## Finding the thickness of a film with (10-10) faces that gives NiRu (R-3m) a chosen density of states near the Fermi level

The thickness of a film with (10-10) faces is varied until the density of states near the Fermi level of NiRu (R-3m) comes to 1.89 states/eV per atom, within 0.01 states/eV per atom. The runs use PBEsol in Quantum ESPRESSO 7.5. Only 3.7, 4.5, 5.2 and 6 Å are possible as settings for the runs.

The search starts at 3.7 Å. The result is 2.03 states/eV per atom. The first run used a setting at one end of the range, and its result was too high. Only settings on one side of it remain. The next run uses 4.5 Å and gives 1.92 states/eV per atom. That step went the right way, though not far enough. A run at 5.2 Å, further in the same direction, gives 1.89 states/eV per atom. This result is close enough to the target, so no further run is needed.